For Mg3SbP (P3m1), the lattice parameter a is to be brought to 4.209 Å, within 0.006 Å, by choosing the pressure. Calculations with PET-MAD-S 1.6+D3(BJ) in UPET 0.3.1 at different settings settle the question. Calculations are available only at 0, 2, 4 and 6 GPa, so the answer has to be chosen from among these settings.

The search opens with a run at 0 GPa, which gives 4.327 Å. As the value we have is too high, we use the fact that pressure usually shortens the lattice parameters to decide where to go next. This points to 4 GPa, for which the calculation gives 4.244 Å. A linear estimate based on the last two runs gives about 5.7 GPa. The nearest possible setting, 6 GPa, yields 4.210 Å. This meets the target of 4.209 Å within the tolerance, which ends the search.